### BaLaCuBO5 (P4bm): choosing the shear strain between [001] and [100] to obtain a given mean nearest-neighbour distance

The question is at which shear strain between [001] and [100] the mean nearest-neighbour distance of BaLaCuBO5 (P4bm) reaches 1.8576 Å, to within 0.0006 Å. Calculations with VASP at the r2SCAN level are used to answer it. Calculations are, however, available only at 0, +1.5, +3 and +4.5 %, so the answer must be drawn from these settings alone.

At 0 %, the calculation yields 1.8592 Å.

+3 % is taken next, because the first run, made at the outermost setting, returned a value that was too high and so left only one direction open. The value at +3 % is 1.8531 Å.

As the target is bracketed by 0 % and +3 %, the next point is taken at +1.5 %, within that interval, giving 1.8561 Å.

The available settings do not permit the target to be met. The results for 0 % and +1.5 %, which are neighbours, lie on either side of 1.8576 Å, yet each misses it by more than the tolerance. +1.5 % gives the closest value, 1.8561 Å. A straight line between the two results crosses the target at around +0.8 %.